This memo records a search for the biaxial strain in the (001) plane at which Ge3SnSe4 (Pm) reaches a minimum direct gap of 0.808 eV, give or take 0.010 eV. All runs use LDA in GPAW 26.7.0. All structures used here had already been relaxed with rev-vdW-DF2. For this check, calculations are possible at -1.5, 0, +1.5 and +3 % only, and I cannot add intermediate settings.

A first calculation at 0 % yields 0.733 eV.

The value is below the target. With only one point I cannot tell which way to move, so I ran a second calculation at -1.5 %, which gives 0.548 eV.

That step went the wrong way, so I switched to +1.5 % on the other side. It gives 0.769 eV.

That step went the right way but not far enough, so I moved on to +3 %. It gives 0.813 eV.

That is within tolerance, so I stopped there.